Finding the thickness of a film with (110) faces that gives AlN (zinc blende) a target electron affinity

The question addressed here is what thickness of a film with (110) faces gives AlN (zinc blende) an electron affinity of 3.22 eV, to within 0.03 eV. Each step is a calculation with PBEsol, carried out in GPAW. Structures were taken as relaxed with r2SCAN prior to the calculations reported here. The available settings are limited to 4.7, 6.2, 7.8 and 9.3 Å.

The first run, at 4.7 Å, gives 3.54 eV. The first run used a setting at one end of the available range, and its value was too high. Only settings on one side therefore remain, and the next is 6.2 Å, which gives 3.22 eV. The result falls within the tolerance, which completes the search.